I want to know at which share of C replaced by Ge the Young's modulus of SiC (zinc blende) comes to 402 GPa, within 10 GPa. To find out, I run PET-OMAD-S calculations in UPET. I can only run the calculation at the following settings: 0, 25, 75 and 100 %.

I begin at 25 %, which gives 258 GPa.

The value is too low. With only one run I cannot tell in which direction to move, so I try 75 % next and obtain 127 GPa.

The last step went the wrong way, so I try 0 %, on the other side. It gives 408 GPa.

This result lies within the tolerance of the target value, so no further run is needed.

An interpolation between the runs suggests that exactly 402 GPa corresponds to about 1.0 %.

To close, I list the runs described above in the table below, kept in the order in which I ran them.

| share replaced (%) | Young's modulus (GPa) |
|---|---|
| 25 | 258 |
| 75 | 127 |
| 0 | 408 |